### Finding the biaxial strain in the (001) plane at which NbO (Pm-3m) reaches a target strain normal to the plane

Calculations with PBE in VASP are used to find the biaxial strain in the (001) plane that brings the strain normal to the plane of NbO (Pm-3m) to 0.61 %, within 0.08 %. Calculations can be done at -2, -1, +1 and +2 % and at no other setting.

Starting at -1 %, the result is 0.39 %. It is known that a crystal that is stretched in a plane usually gets thinner across it. With the current value too low, the search continues at -2 %, which yields 0.79 %. Since -2 % and -1 % are neighbours and their results bracket 0.61 % without either falling within the tolerance, the search stops here. Of the two, -2 % is closer, at 0.79 %, and a straight line between them meets the target at about -1.5 %.